Crystals that contain bismuth: search for a prescribed formation energy

From a set of 13 crystals that contain bismuth, a crystal with a formation energy of -1.915 eV/atom is sought, with a tolerance of 0.090 eV/atom. The formation energy is computed for one candidate at a time using PBEsol in SIESTA. The volume per atom of each candidate is known from earlier calculations and is listed below.

<table>
<tr><th>candidate</th><th>volume per atom (Å³)</th></tr>
<tr><td>SrFeSnBi (I4/mmm)</td><td>26.6</td></tr>
<tr><td>BiO2 (fluorite)</td><td>13.8</td></tr>
<tr><td>Zr4Co4BiSb3 (P-43m)</td><td>18.5</td></tr>
<tr><td>Ca2TaBiO6 (P4/mmm)</td><td>14.9</td></tr>
<tr><td>Ag3Bi (P-6m2)</td><td>20.7</td></tr>
<tr><td>Ge2Bi2Te5 (Cm)</td><td>31.5</td></tr>
<tr><td>Bi4PIO4 (C2/m)</td><td>19.6</td></tr>
<tr><td>CuPd3Sn2Bi2 (Pmm2)</td><td>20.9</td></tr>
<tr><td>In2Cu2Bi (P3m1)</td><td>21.0</td></tr>
<tr><td>Zr4GeBi7 (Pm)</td><td>25.5</td></tr>
<tr><td>CuAu3Bi4 (P2/m)</td><td>24.2</td></tr>
<tr><td>Al2RuBiO6 (R3)</td><td>10.5</td></tr>
<tr><td>Na3Bi2PS6 (P-3m1)</td><td>22.1</td></tr>
</table>

Among crystals that contain bismuth, a larger volume per atom has mostly been found together with a higher formation energy in earlier results, and the search is directed accordingly.

For Ge2Bi2Te5, the first crystal considered, the calculation gives -0.103 eV/atom. The value lies above the target. The search therefore moves to Zr4Co4BiSb3, whose volume per atom of 18.5 Å³ is smaller, and obtains -0.672 eV/atom. The target has been exceeded, which calls for a smaller volume per atom. The next candidate is Al2RuBiO6, with 10.5 Å³, and the result is -1.957 eV/atom. With this result the search is complete after three runs. The crystal matches -1.915 eV/atom within the tolerance.